We want to know at what share of Al replaced by In the band gap of ScAl3O6 (R3) comes to 2.580 eV, give or take 0.100 eV. To find out, we run PBEsol in GPAW. Calculations are limited to this set: 0, 33.3, 66.7 and 100 %.

At 100 %, our first calculation gives 2.164 eV.

The first run, at the outermost setting, gave a value that is too low. With that, the search can only move in one direction. Next comes 33.3 %, with a result of 3.742 eV.

The target lies between the results at 33.3 % and 100 %, so we try 66.7 %, which lies in between. It gives 2.611 eV.

The result lies within the tolerance, which completes the search.

For the record, interpolation between runs gives about 69.0 % for exactly 2.580 eV.